At what biaxial strain in the (001) plane does the strain normal to the plane of ZnCuAs (half-Heusler) come to -2.253 %, within 0.300 %? To find out, we ran PET-MAD-S 1.6 calculations in UPET 0.3.1 at several settings. Runs are only possible at the following settings: -2, -1, +1 and +2 %.

Starting from +1 %, the result is -1.580 %. Our current value is too high. Physics points the way here: a crystal that is stretched in a plane usually gets thinner across it. Following that, we moved to +2 % and obtained -3.209 %. Between the neighbouring settings +1 % and +2 % the result passes the target of -2.253 %, yet neither of them lands within the tolerance. The closest we can get is +1 %, which gives -1.580 %. A linear estimate between the two places the target at about +1.4 %.